### Target mean nearest-neighbour distance for CrGaF5 (Immm): search over biaxial strain in the (010) plane

At which biaxial strain in the (010) plane does the mean nearest-neighbour distance of CrGaF5 (Immm) reach 1.9237 Å, within 0.0020 Å? Calculations with PBEsol in VASP answer this. Calculations can be run at 0, +1.5, +3 and +4.5 % and at no other settings.

The search starts at +1.5 % with a result of 1.9112 Å. The current value is too low. Since stretching a crystal usually moves its atoms apart, the next run uses +4.5 %, which gives 1.9339 Å.

The last two runs give a linear estimate of about +3.2 %, so the next run is at +3 %, the nearest available setting. It gives 1.9224 Å. The target is met at +3 %, with 1.9224 Å.